Mean nearest-neighbour distance of LaCu2 (P6/mmm) as a function of pressure

The aim here is to find the pressure at which LaCu2 (P6/mmm) has a mean nearest-neighbour distance of 2.653 Å, give or take 0.002 Å. Each run uses PBEsol in VASP. Runs can be done only at 0, 1.5, 3, 4.5 and 6 GPa, and at no other settings.

The first run, at 1.5 GPa, gives 2.666 Å.

The value so far is too high. Since pressure usually brings the atoms closer together, the next run uses 3 GPa, which gives 2.654 Å.

This is close enough to 2.653 Å, and the search ends.